We look for a crystal with a formation energy of -0.749 eV/atom, allowing 0.070 eV/atom. There are 9 candidates, all crystals of space group P-3m1. The calculations use r2SCAN+rVV10 in the unnamed plane-wave code, one candidate at a time. Earlier calculations provide the mean nearest-neighbour distance. The table shows it for each candidate.

```
candidate     mean nearest-neighbour distance (Å)
Al3Ni2Rh                                    2.500
Sr2MgNb2PbO9                                2.130
Ga2Ge2O5                                    2.110
NiAuSn2                                     2.624
Sc2Ge2Te5                                   2.904
Al2Ge2O5                                    2.049
In2Ge2O5                                    2.235
Ga2Fe2Te5                                   2.653
Al3Rh2                                      2.495
```

Earlier results for crystals of space group P-3m1 show that a larger mean nearest-neighbour distance mostly goes with a higher formation energy. We use this to choose.

We begin with Al3Rh2 and get -0.860 eV/atom. This is too low, so we need a larger mean nearest-neighbour distance. Al3Ni2Rh has 2.500 Å. Its result is -0.788 eV/atom. The result meets -0.749 eV/atom. This is the crystal we sought, found after two runs.